**Biaxial strain in the (001) plane required for a target band gap of Mg3Sc2Al3InO12 (Cm)**

At which biaxial strain in the (001) plane does the band gap of Mg3Sc2Al3InO12 (Cm) reach 4.298 eV, within 0.007 eV? Calculations with r2SCAN in VASP 6.6.1 answer this. Runs can be performed at 0, +0.5, +1 and +1.5 % and at no other setting.

The search begins at 0 %, giving 4.384 eV.

With the first run at an extreme setting giving too high a value, the search can continue on one side only. It continues with +0.5 %, which gives 4.341 eV.

A linear estimate from the last two runs puts the target near +1.00 %. The closest setting available is +1 %, which gives 4.295 eV.

The target 4.298 eV is met within the tolerance, which ends the search after three runs.